The question is which of 10 crystals of space group Pm has a transverse speed of sound of 2.24 km/s, within 0.07 km/s. We calculate the transverse speed of sound one candidate at a time, with PET-OMat-S in UPET 0.3.1. We already know the mean atomic mass of all candidates, as follows.

| candidate | mean atomic mass (u) |
|---|---|
| Al2GaInSb4 | 90.69 |
| Ti3NiPd4Si8 | 53.29 |
| TaNb3P3N | 70.82 |
| Li6VPO8 | 15.72 |
| Zr2HfMoSi4 | 71.15 |
| AlGa3SbAs3 | 72.83 |
| Mg3ZnTe2SeS | 63.07 |
| HfTiV2Si4 | 55.07 |
| AlGa2In3Te4S4 | 82.11 |
| Ti3Co2Pt2Si | 84.96 |

For crystals of space group Pm, earlier results suggest that where the mean atomic mass is higher, the transverse speed of sound is mostly lower. That points us toward the next candidate.

1. First we calculate Li6VPO8 and obtain 3.98 km/s.
2. That is too high, so we turn to a crystal with a higher mean atomic mass: HfTiV2Si4, whose mean atomic mass is 55.07 u. It gives 3.86 km/s.
3. The result exceeds the target. Next comes Al2GaInSb4, with a higher mean atomic mass of 90.69 u, and it gives 2.26 km/s.

So this is the crystal in question, and no further candidates need to be checked.